**The density we want: a search through crystals of space group Pm-3m**

I search 15 crystals of space group Pm-3m for a density of 7.891 g/cm³, within 0.400 g/cm³. Each candidate gets its own CHGNet 0.3.0 calculation in the chgnet package. For each candidate, the mean atomic mass is already known. The table gives it.

```
candidate  mean atomic mass (u)
Pb4Se3S                  137.22
Sr3CaSe4                  77.35
Ga3AlN4                   36.52
CaB6                      14.99
Sr3BiP                   100.56
Lu3InN                   130.75
Sb                       121.76
HfRh3B                    99.61
Sc3InN                    52.74
Mg3ZnO4                   25.29
KNa3H4                    14.01
Te                       127.60
Hf4CN3                    96.00
Se                        78.97
Fe3RhN                    56.89
```

I let earlier results for crystals of space group Pm-3m guide the choice. In those, the density is mostly higher where the mean atomic mass is higher.

First comes Sr3CaSe4. Its density is 4.224 g/cm³.

The result falls short, so a crystal with a higher mean atomic mass comes next. For Sb (121.76 u) I get 6.687 g/cm³.

The value is too low. Next is Pb4Se3S, with a higher mean atomic mass of 137.22 u, and it gives 7.773 g/cm³.

That is within the tolerance, so this is the crystal the search was for.